The task is to find, among 11 crystals of space group P3m1, one whose effective hole mass is 0.191 mₑ to within 0.030 mₑ. Each candidate is calculated separately with PBEsol in GPAW.

From earlier calculations we know the band gap of each candidate. These values are collected below.

```
candidate	band gap (eV)
SrGaGeH	0.4
Mg4TeSeS2	1.4
ZnCd7Te8	0.7
MgZn2Cd3S6	1.4
NaSbTeSe	0.3
NaAgCl2	1.8
Mg2Zn3CdS6	1.7
B3AsP2	1.0
HfSi7C8	0.9
Zn2BeS3	2.7
CaZn3S4	1.9
```

Earlier results for crystals of space group P3m1 show that those with a larger band gap mostly have a larger effective hole mass. This guides the choice. The search starts with HfSi7C8, which gives 0.824 mₑ. The result is above the target. We therefore turn to a crystal with a smaller band gap, namely SrGaGeH (0.4 eV), and obtain 0.194 mₑ. Its value matches the target of 0.191 mₑ within the tolerance, and the search stops after two runs.